This section follows a search through 11 crystals that contain cadmium for a formation energy of -0.4485 eV/atom, with a tolerance of 0.0700 eV/atom, where each candidate was calculated in turn with PBEsol in VASP. Earlier calculations give the volume per atom of every candidate, and these values are collected in the following table.

```
candidate           volume per atom (Å³)
Cr2CdO4 (spinel)                   11.31
Na4MgCdCl8 (P2/m)                  22.53
Cd3Te2Se (I-4m2)                   32.14
CdSnSb2 (Amm2)                     34.45
HgCdSe2 (Cm)                       28.64
ZnCd (C2/m)                        18.02
MgCdAuSn (F-43m)                   20.72
MgZnCd2O4 (P-4m2)                  13.92
Zn2CdTe3 (C222)                    26.80
La2CdSnO6 (P4/mmm)                 14.15
CdSnPb3S5 (I4mm)                   24.35
```

Earlier results for crystals that contain cadmium show that those with a larger volume per atom mostly have a higher formation energy, and this guided the choice of candidates.

1. Zn2CdTe3 is taken first, and its formation energy comes to -0.2765 eV/atom.
2. Since the result lies above the target, the next candidate has a smaller volume per atom. It is CdSnPb3S5, at 24.35 Å³, and it gives -0.5122 eV/atom.

The value is close enough to -0.4485 eV/atom to identify this crystal as the one sought, after two runs.